At which biaxial strain in the (100) plane does the density of Al4CoNi3 (Pmmm) come to 6.12 g/cm³, within a tolerance of 0.01 g/cm³? Calculations with PBEsol, carried out in CP2K, are used to answer this. Runs were possible at -1, 0, +1 and +2 % only, and the discussion below is confined to these settings.

The search begins at 0 %, where the result is 6.09 g/cm³.

At -1 %, the calculation gives 6.12 g/cm³. This setting was selected because the preceding value was too low and because stretching a crystal usually lowers its density. As this value is within the tolerance of the target, the search is concluded, having required two runs in total.